## Finding the right biaxial strain in the (001) plane for the volume per atom of CsRbNaYCl6 (F-43m)

The question was at which biaxial strain in the (001) plane the volume per atom of CsRbNaYCl6 (F-43m) reaches 29.1 Å³, to within 0.1 Å³. I've tried to answer it with PBEsol calculations in VASP. The set-up only allows runs at -2.4, -1.6, -0.8 and 0 %, so I can't check any intermediate values.

To begin with I did a run at 0 % and got 29.9 Å³. Because stretching a crystal usually gives it more volume, a value that is too high tells you which side of the range to search. I therefore went to -0.8 % and got 29.5 Å³. Going by a straight line through the two most recent runs, the target should lie near -1.60 %. I used the nearest available setting, -1.6 %, which gave 29.1 Å³. That falls within the tolerance, so no further runs were needed.

I've listed every run below in the order it was carried out.

| strain (%) | volume per atom (Å³) |
|---|---|
| 0 | 29.9 |
| -0.8 | 29.5 |
| -1.6 | 29.1 |